Screening crystals with the rock-salt structure for a target density of states near the Fermi level

This search looks among 9 crystals with the rock-salt structure for one with a density of states near the Fermi level of 0.138 states/eV per atom, within 0.007 states/eV per atom. Candidates are calculated one by one with PBE+D3 in CP2K. All candidates have a known mean atomic mass. The table gives these values.

```
candidate,mean atomic mass (u)
LaS,85.5
LaSe,108.9
LuTe,151.3
LuS,103.5
InAs,94.9
InTe,121.2
BP,20.9
SiC,20.0
LuSe,127.0
```

For crystals with the rock-salt structure, earlier results link the mean atomic mass and the density of states near the Fermi level. A higher mean atomic mass mostly means a higher density of states near the Fermi level. The choice of candidates follows this rule.

The first candidate is LuS. Its density of states near the Fermi level comes out at 0.409 states/eV per atom. Too high. A crystal with a lower mean atomic mass is next. SiC has 20.0 u and gives 0.141 states/eV per atom. The result is close enough to the target of 0.138 states/eV per atom. This crystal is the answer, found after two runs.